This exercise looks for an ionisation energy of 4.19 eV, within 0.09 eV, among 14 films that contain cadmium. Candidates are run one after the other with PBEsol in the unnamed code. Known values of the mean nearest-neighbour distance from earlier calculations are given for all candidates in the table below.

| candidate | crystal structure | film | mean nearest-neighbour distance (Å) |
|---|---|---|---|
| ZnCdO2(11-20) | P3m1 | 6.8 Å | 1.96 |
| Mg2CdSeS2(100) | Cmc2_1 | 12.3 Å | 2.44 |
| MgCdSeS(11-20) | P3m1 | 6.3 Å | 2.45 |
| CsCd4P3(11-20) | R-3m | 10.9 Å | 2.68 |
| CsCd4As3(11-20) | R-3m | 4.5 Å | 2.72 |
| Zn2Cd2SeS3(11-20) | R3m | 6.0 Å | 2.36 |
| Zn2Cd2HgS5(11-20) | R3m | 4.0 Å | 2.34 |
| Zn2CdHgS4(11-20) | P3m1 | 3.9 Å | 2.29 |
| ZnCd2Hg3Te3S3(010) | Cm | 19.5 Å | 2.51 |
| CdPbSeS(11-20) | R3m | 10.4 Å | 2.60 |
| ZnCdTe2(11-20) | P3m1 | 8.8 Å | 2.64 |
| ZnBe2CdTe3Se(010) | Cm | 6.2 Å | 2.37 |
| MgCdO2(10-10) | R-3m | 3.6 Å | 2.08 |
| Cd2TeSe(11-20) | P3m1 | 11.1 Å | 2.65 |

The search is guided by earlier results for films that contain cadmium: where the mean nearest-neighbour distance is larger, the ionisation energy is mostly lower. The first candidate is Cd2TeSe(11-20). Its ionisation energy comes out as 5.45 eV. Since the value is above the target, the next choice is CsCd4As3(11-20), whose mean nearest-neighbour distance is larger at 2.72 Å. The result is 3.89 eV. Drawing a straight line through the last two results gives a mean nearest-neighbour distance of about 2.71 Å for the target. Next, then, is CsCd4P3(11-20) (2.68 Å), with 4.01 eV. The search ends without a match. Based on the results so far and the search rule, the wanted crystal should have a mean nearest-neighbour distance between 2.65 Å and 2.68 Å, but none of the untried candidates falls in that range. The closest result came from CsCd4P3(11-20), with 4.01 eV.